Finding a crystal with the right longitudinal speed of sound among crystals that contain sodium

Our question: among 13 crystals that contain sodium, which one has a longitudinal speed of sound of 4.008 km/s, to within 0.100 km/s? Each candidate is calculated separately with PBEsol in the unnamed plane-wave code.

Earlier calculations give the volume per atom for every candidate, as shown in the following table.

```
candidate       structure  volume per atom (Å³)
NaZnAs             P4/nmm                19.935
K2Na3I5            I4/mmm                37.166
NaLi2Lu3Rh3Sb3       Imm2                17.541
NaLiNb2O6            C2/c                13.093
Cs2NaCuO2            C2/m                29.576
NaLaHf2O6          P4/mmm                13.524
NaMoSO                R3m                13.372
NaGa2AgTe4            I-4                31.676
NaSb               P2_1/c                29.111
NaAgCl2              Pmmn                21.019
K2Na3F5            I4/mmm                15.278
K5NaMnCl8            Immm                29.707
NaNbO3                R3c                11.929
```

Earlier results tell us something helpful about crystals that contain sodium: those with a larger volume per atom mostly have a lower longitudinal speed of sound. We let this guide the search.

We start with K2Na3I5. The calculation gives 2.628 km/s.

We are below the target, so we go to NaSb, whose volume per atom of 29.111 Å³ is smaller. This gives 2.827 km/s.

To bring the value up toward the target, we try NaZnAs, with a smaller volume per atom of 19.935 Å³. The result is 4.027 km/s.

This crystal matches the target closely enough, and the search is complete.